What share of Se replaced by S gives Ga2Se3 (Cc) a lattice parameter a of 6.654 Å, within 0.010 Å? PBE calculations in GPAW 26.7.0 provide the answer. The choice is limited to 0, 33.3, 50, 83.3 and 100 %, since runs are possible only there.

A first run at 83.3 % yields 6.578 Å.

The value is too low. With one run the direction is unknown, so a second is made at 100 %, giving 6.510 Å.

By a straight line through the last two points the target lies at about 65 %. The run at 50 %, nearest to it, gives 6.654 Å.

This is within the tolerance, so the search ends after three runs.